We want to find the biaxial strain in the (0001) plane that brings the mean nearest-neighbour distance of Mo4Te7Se (P3m1) to 2.672 Å, with a tolerance of 0.001 Å, using r2SCAN+rVV10 calculations in VASP. In this exercise the calculations can be carried out only at the settings -3.6, -2.4, -1.2 and 0 %, so the answer must be chosen from among these values.

Our first run is made at 0 %, and it gives 2.694 Å. At this stage the value is too high. It is known that stretching a crystal usually moves its atoms apart, and so the setting -1.2 % should bring the value closer to the target. The run gives 2.686 Å.

A straight line through the last two runs reaches the target at about -3.3 %. The nearest available setting is -3.6 %, and it gives 2.672 Å. Since this is close enough to the target of 2.672 Å, no further runs are needed.